The search here runs through 13 crystals of two elements, looking for a longitudinal speed of sound of 5.117 km/s within 0.080 km/s. Each candidate is calculated in turn with MACE-MPA-0, using MACE.

For every candidate, the volume per atom is known from previous calculations:

| candidate | volume per atom (Å³) |
|---|---|
| AlSe (rock salt) | 20.29 |
| Si3Sn (P3m1) | 23.96 |
| Co3Pd2 (I4/mmm) | 12.93 |
| Al3Cu (P4/mmm) | 15.06 |
| MnCo7 (Pmm2) | 10.92 |
| MgAg (CsCl type) | 18.50 |
| NbIr3 (Cu3Au type) | 15.20 |
| K3Sr (Cu3Au type) | 68.38 |
| FePd (NiAs type) | 14.07 |
| GaSb (wurtzite) | 29.72 |
| Co3Rh (Cmmm) | 12.01 |
| YRh (CsCl type) | 20.35 |
| NdSe (rock salt) | 26.71 |

Guided by earlier results for crystals of two elements, the search relies on the finding that those with a larger volume per atom mostly show a lower longitudinal speed of sound.

1. Starting with GaSb, the calculation gives 3.986 km/s.
2. To bring the value up, a crystal with a smaller volume per atom is chosen: FePd, at 14.07 Å³. It gives 5.091 km/s.

This is the crystal the search was looking for, found after two runs.